# Determination of the strain along [111] under uniaxial stress that yields a target Fermi velocity in ZrCu (CsCl type)

This section determines the strain along [111] under uniaxial stress at which the Fermi velocity of ZrCu (CsCl type) equals 2.98 ×10⁵ m/s to within 0.01 ×10⁵ m/s, using PBEsol calculations in FLEUR MaX-R8.1. Within the present scheme, calculations are possible exclusively at 0, +1.5, +3 and +4.5 %.

The initial run is made at 0 % and yields 3.05 ×10⁵ m/s. The search began at an extreme of the available settings. The value obtained there was too high, which leaves only settings on one side. Of these, +3 % is taken next and gives 2.98 ×10⁵ m/s. This value meets the target of 2.98 ×10⁵ m/s within the tolerance, and no further run is needed.